## Adjusting share of Te replaced by Se to reach a given band gap in WTe2 (single layer)

Goal: a band gap of 1.46 eV for WTe2 (single layer), within 0.03 eV, set by share of Te replaced by Se. All runs are r2SCAN calculations in the unnamed code. Only the following settings are available for runs: 0, 16.7, 66.7, 83.3 and 100 %.

Run 1 is at 16.7 %: 1.24 eV. Below target, direction unknown. Next run at 66.7 %: 1.44 eV. The target is met within the tolerance, which ends the search.